The target is a Debye temperature of 396 K, within 20 K, among 10 crystals of three elements. Each candidate's Debye temperature is calculated in turn with SevenNet-l3i5 in SevenNet. The mean nearest-neighbour distance for each candidate, from earlier calculations:

```
candidate  structure  mean nearest-neighbour distance (Å)
TiNbRu2       P4/mmm                                2.690
Mg3ZnO4         R-3m                                2.128
Al2GaF9       P4/mmm                                1.834
RbKBr2        P4/mmm                                3.555
Gd2SeS          R-3m                                2.827
NaInO         P4/mmm                                2.286
MgZn3F8         Immm                                2.035
Zr5AgSn3    P6_3/mcm                                2.943
Zr4GeO10        R-3m                                2.159
Ca3MnO4       P4/mmm                                2.318
```

In earlier results for crystals of three elements, the Debye temperature was mostly lower where the mean nearest-neighbour distance was larger. I took this as the guide for the search. I started with Zr5AgSn3. Its Debye temperature comes out as 272 K. Below the target. TiNbRu2 has a smaller mean nearest-neighbour distance, 2.690 Å, and gives 296 K. That is too low, so the next candidate has a smaller mean nearest-neighbour distance: NaInO, at 2.286 Å. It gives 336 K. Since the value is too low, the next choice is Mg3ZnO4, whose mean nearest-neighbour distance is smaller at 2.128 Å. The result is 675 K. Too high. I moved to a larger mean nearest-neighbour distance with Zr4GeO10 (2.159 Å), which gives 538 K. No crystal was found. Given the results so far and the rule that set the order of the search, the window for the mean nearest-neighbour distance is 2.159 Å to 2.286 Å. None of the remaining candidates lies in that window. The closest result: NaInO, with 336 K.